The question is which of 14 crystals that contain zinc has a maximum zone-centre phonon frequency without LO shift of 462.0 cm⁻¹, within 10.0 cm⁻¹. We calculate the maximum zone-centre phonon frequency without LO shift for one candidate at a time, with PBEsol in GPAW.

The table below lists the mean nearest-neighbour distance of each candidate, known from earlier calculations.

| candidate | mean nearest-neighbour distance (Å) |
|---|---|
| LiZnPSe4 (I-4) | 2.300 |
| Mg3ZnO4 (Cmmm) | 2.104 |
| ZnSe (wurtzite) | 2.438 |
| MgZn3Cl8 (Immm) | 2.405 |
| ZnHgS2 (P6_3mc) | 2.378 |
| ZnAu (NiAs type) | 2.645 |
| CdZnS2 (P3m1) | 2.372 |
| Zn3CdSe4 (Amm2) | 2.454 |
| Zn6TeSe3S2 (P3m1) | 2.395 |
| MgZnPI (P3m1) | 2.442 |
| ZnP2 (Pna2_1) | 2.231 |
| ZnCdAsI (R3m) | 2.523 |
| ZnCdTe2 (P3m1) | 2.673 |
| MgZnSe2 (P-6m2) | 2.513 |

The choice is guided by earlier results for crystals that contain zinc. In those, crystals with a larger mean nearest-neighbour distance mostly show a lower maximum zone-centre phonon frequency without LO shift. Run 1: ZnHgS2, which gives 331.8 cm⁻¹. The value falls short of the target. A candidate with a smaller mean nearest-neighbour distance is ZnP2 (2.231 Å), and its result is 468.8 cm⁻¹. This is within tolerance: ZnP2, with 468.8 cm⁻¹ (target 462.0 cm⁻¹, two runs in total).